Rigid-ion Morse calculations in LAMMPS 22 Jul 2025 are used to find the strain along [001] under uniaxial stress at which the uniaxial stress of TiMnZnO4 (Imma) equals -2.144 GPa to within 0.200 GPa. Runs are available at -1.5, -0.75, +0.75 and +1.5 % and at no other settings.

At -0.75 %, the starting point, the calculation yields -1.020 GPa. The value obtained so far is too high. Since more stretching needs more tensile stress, the next run uses -1.5 %, which gives -2.021 GPa. The result is close enough to the target of -2.144 GPa, and no further runs are needed.